### Setting the biaxial strain in the (010) plane to reach a chosen band gap in MgCd3Te4 (Cm)

At which biaxial strain in the (010) plane does the band gap of MgCd3Te4 (Cm) come to 1.05 eV? We accept results within 0.01 eV. The calculations use PBEsol in GPAW 26.7.0. Only the following settings are possible for the runs: -1.2, 0, +1.2 and +2.4 %.

We start at -1.2 %. The result is 1.07 eV.

The search started at one end of the range, and the result was too high. That leaves only the settings on one side. I chose 0 % for the next run. The result was 1.05 eV. This is within the tolerance, and the search is finished.